## Choosing the biaxial strain in the (001) plane that gives ScRu (CsCl type) a target density

The aim is to find the biaxial strain in the (001) plane at which the density of ScRu (CsCl type) reaches 7.66 g/cm³ within 0.01 g/cm³. Each run uses PBEsol in VASP. Only the settings -1, -0.5, 0, +0.5 and +1 % are available for calculation.

A first calculation at -1 % gives 7.71 g/cm³.

The last result was too high. The relevant physical fact is that stretching a crystal usually lowers its density. Accordingly, -0.5 % was chosen next. This run gave 7.66 g/cm³.

This result matches the target of 7.66 g/cm³ within the tolerance. The search ends here, after two runs.